**Mean nearest-neighbour distance of CaYAl8 (Cmmm) as a function of strain along [010] under uniaxial stress**

The aim is to establish the strain along [010] under uniaxial stress for which the mean nearest-neighbour distance of CaYAl8 (Cmmm) lies within 0.001 Å of 2.668 Å. To this end, runs at several settings were made with LDA in VASP. The available settings are restricted to -1.2, 0, +1.2 and +2.4 %, and no intermediate values can be computed.

Starting at +1.2 %, one obtains 2.683 Å.

At this stage the result is too high. It is known that stretching a crystal usually moves its atoms apart, and the search therefore moves to 0 %, where the value is 2.674 Å.

A linear estimate from the last two results places the target near -0.8 %. The run is therefore made at -1.2 %, the closest setting available, and yields 2.668 Å.

This result agrees with the target of 2.668 Å within the tolerance, and the search ends after three runs.